Aim of this series: pick out, from 9 crystals that contain cadmium, a crystal with a minimum optical phonon frequency of 58.0 cm⁻¹ within 1.0 cm⁻¹, calculating one candidate at a time with r2SCAN in VASP 6.6.1. Earlier calculations had given the bulk modulus for every candidate. These values are listed below.

| candidate | bulk modulus (GPa) |
|---|---|
| Cd4Se3S (P-43m) | 53.8 |
| CdS (wurtzite) | 60.4 |
| HgCdTe2 (P3m1) | 40.0 |
| CdO (wurtzite) | 100.6 |
| InCdAsTe (R3m) | 47.6 |
| CdSiAs2 (I-42d) | 68.6 |
| CdSnAs2 (I-42d) | 55.6 |
| Cd2SeS (P-4m2) | 56.2 |
| KCdBi (P4/nmm) | 22.1 |

The next candidate was chosen using earlier results for crystals that contain cadmium, in which a higher bulk modulus mostly came with a higher minimum optical phonon frequency.

Run 1 was on KCdBi. The minimum optical phonon frequency came to 26.7 cm⁻¹.

Result too low. Moved to a higher bulk modulus with CdSiAs2 (68.6 GPa): 51.1 cm⁻¹.

Below target, so the search went to CdO, whose bulk modulus of 100.6 GPa is higher. Result: 57.8 cm⁻¹.

The value fell within the tolerance, so the search ended with this crystal.